## Pressure as a control parameter for the density of GeBi2Te2S2 (I-4m2)

At which pressure does the density of GeBi2Te2S2 (I-4m2) reach 7.24 g/cm³, within 0.05 g/cm³? This section answers the question with PBE calculations in VASP. Calculations are available only at 0, 2, 4 and 8 GPa.

The search starts at 0 GPa, where the result is 6.69 g/cm³. So far the value is too low. It is known that pressure raises the density. The next run accordingly used 2 GPa and obtained 6.97 g/cm³.

A linear estimate from the last two runs places the target near 3.9 GPa. The closest setting that can be used is 4 GPa, and it yields 7.22 g/cm³. This satisfies the tolerance around the target 7.24 g/cm³, and the search concludes after three runs.